For SiGe (Pmma), the electron affinity is to be brought to 3.323 eV, within 0.030 eV, by choice of thickness of a hydrogen-capped film with (100) faces. Each run is a calculation with PBE in GPAW. Runs can be carried out at 4, 5.9, 7.9 and 9.9 Å and at no other setting.

The first run, at 4 Å, gives 2.913 eV. The first run lies at a limit of the range, and its result is too low. Only one direction is left. The run at 5.9 Å gives 3.191 eV. Since the last step fell short, 7.9 Å is tried next. The result is 3.329 eV. This meets the target: at 7.9 Å, the value is 3.329 eV. The search took three runs.